**Search among crystals that contain lead for a target band gap**

The question is which of 15 crystals that contain lead has a band gap of 2.84 eV, within 0.09 eV. The band gap is calculated for one candidate at a time with PBEsol in CP2K. The formation energy of each candidate, known from earlier calculations, is listed in the table below.

| candidate | formation energy (eV/atom) |
|---|---|
| TiPbS3 (cubic perovskite) | -0.903 |
| HfSnPb2O6 (P4mm) | -1.976 |
| BaSn2PbS4 (C2/m) | -0.887 |
| MnAl2RePb2 (P-4m2) | 0.248 |
| TiSnPb2O6 (Fm-3m) | -1.863 |
| Pb4Te2SeS (Pmmm) | -0.480 |
| CaPbPBr (Pmm2) | -0.739 |
| Cd2Pb2TeSe2S (Pc) | -0.454 |
| CaZr2PbO6 (P4mm) | -2.886 |
| Pb5TeSe4 (I-4m2) | -0.212 |
| BaSn2PbO6 (Fm-3m) | -1.733 |
| Pb2SbI (P3m1) | -0.277 |
| ScNbPb4 (I422) | 0.054 |
| SnPbCl2O (Pmmn) | -1.186 |
| BaTi2PbS6 (P4/mmm) | -1.332 |

The candidates were chosen with the help of a trend seen in earlier results for crystals that contain lead: where the formation energy is higher, the band gap is mostly smaller. For Pb5TeSe4, the first candidate, a band gap of 0.21 eV is calculated. The value lies below the target, and a candidate with a lower formation energy is taken: HfSnPb2O6 (-1.976 eV/atom), which gives 2.32 eV. Too low a value is found, so the search moves to a lower formation energy. For CaZr2PbO6, with -2.886 eV/atom, 2.82 eV is obtained. The search is complete at this point. The crystal sought is this one, found after three runs.